Biaxial strain in the (100) plane required for a target maximum zone-centre phonon frequency without LO shift in SiGe3 (P-4m2)

The question addressed is at which biaxial strain in the (100) plane the maximum zone-centre phonon frequency without LO shift of SiGe3 (P-4m2) comes to 435 cm⁻¹, within 1 cm⁻¹. It is answered with Tersoff calculations in LAMMPS. No settings other than -3, -2, -1 and 0 % can be used for runs.

The search is started at −1 %, where 444 cm⁻¹ is obtained. A second run at −3 % is needed, because the first value is too high and one run gives no direction. It yields 460 cm⁻¹. By linear estimate, the target should be reached at about +0.1 %. The next run is therefore made at 0 %, which gives 434 cm⁻¹. The tolerance is met, and the search is concluded after three runs.

The runs described above are collected in the following table in chronological order.

| strain (%) | max. phonon at Γ, no LO shift (cm⁻¹) |
|---|---|
| −1 | 444 |
| −3 | 460 |
| 0 | 434 |